The task is to find the share of As replaced by Sb that brings the lattice parameter a of Ga5InAs3P3 (Pm) to 7.239 Å within 0.020 Å. I use PW91 in GPAW for each run. Runs are only possible at 0, 33.3, 66.7 and 100 %.

At 100 % I obtain 7.279 Å. Starting from the extreme setting gave a value that is too high, so I move inward to 33.3 %. The result is 7.098 Å. Since the results at 33.3 % and 100 % bracket the target, I run next at 66.7 %, between the two, and get 7.184 Å. No setting meets the tolerance. 66.7 % and 100 % are neighbours and bracket the target of 7.239 Å, yet both miss it. I take 100 % as the closest, with 7.279 Å, and note that linear interpolation puts the target at about 86 %.